At which thickness of a film with (101) faces does the minimum direct gap of BeO (P4_2/mnm) reach 6.94 eV, within 0.01 eV? Calculations with HSE06 in VASP 6.6.1 answer this. The search is limited to the settings 4.6, 7, 9.3 and 11.6 Å, since runs are possible there and nowhere else.

Starting at 7 Å, the calculation gives 7.09 eV.

The value is too high. With only one run the direction is unknown, so the next run is at 4.6 Å. It gives 6.94 eV.

That meets the target within the tolerance, so the search finishes with two runs.